We search 13 crystals of space group C2 that contain selenium for a formation energy of −0.513 eV/atom within 0.010 eV/atom, computing one candidate at a time with HSE06 in the unnamed plane-wave code. Earlier calculations give the volume per atom for every candidate. We collect these values in the following table.

```
candidate	volume per atom (Å³)
Ga4Cu2P2Se3S	21.000
ZnCd5Se6	24.818
Li2In4Bi2Se3S	29.344
Al2Cu2SeS3	19.439
Ga2Cu2Se3S	21.312
Ga2Ag2TeSe3	26.503
AlGaCu2Se2S2	20.364
Al2Ag2SeS3	22.195
Ga2Cu2SeS3	19.706
In2Ag2TeSe3	29.686
Ga2CuAgTe2Se2	26.366
Al2Ag2Se3S	23.890
Al2Au2SeS3	21.700
```

The choice follows a trend from earlier results for crystals of space group C2 that contain selenium. Where the volume per atom is larger, the formation energy is mostly higher as well.

First you compute Al2Ag2Se3S and get −0.800 eV/atom. The value is too low. Next is In2Ag2TeSe3, whose volume per atom of 29.686 Å³ is larger, and the result is −0.510 eV/atom. That matches the target of −0.513 eV/atom, and the search ends after two runs.